### Target band gap of Si2GeN4 (R3m): scan over pressure

The task was to find the pressure at which the band gap of Si2GeN4 (R3m) reached 2.721 eV, within 0.010 eV. This was answered with calculations using LDA in VASP 6.6.1. The geometries came from an earlier relaxation with r2SCAN. Only the settings 0, 4, 8 and 16 GPa were accessible to the calculations.

A first run was made at 0 GPa. It gave 2.509 eV. The first result, obtained at the end of the available range, was too low. Only one direction was left to search, and 8 GPa was tried next. It gave 2.619 eV.

From the last two runs, a linear estimate placed the target near 15.4 GPa. We used the closest available setting, 16 GPa, and obtained 2.719 eV. That result was close enough to 2.721 eV, so the search stopped after three runs.

The following table records every run, in the sequence in which it was done.

| pressure (GPa) | band gap (eV) |
|---|---|
| 0 | 2.509 |
| 8 | 2.619 |
| 16 | 2.719 |